Calculations with PBEsol in the unnamed code are used to determine the biaxial strain in the (110) plane at which the density of Ba2FeHgS4 (P4/mmm) comes to 5.012 g/cm³, within a tolerance of 0.007 g/cm³. The calculations, however, can only be carried out at -1, -0.5, 0, +0.5 and +1 %, and at no other settings.

The first run, at −0.5 %, gives 5.053 g/cm³. The result up to this point is too high. It is known that stretching a crystal usually lowers its density, so the setting has to be shifted accordingly, and with 0 % the calculation gives 5.016 g/cm³. Since this is within the tolerance, no further runs are needed, and the search ends after two runs.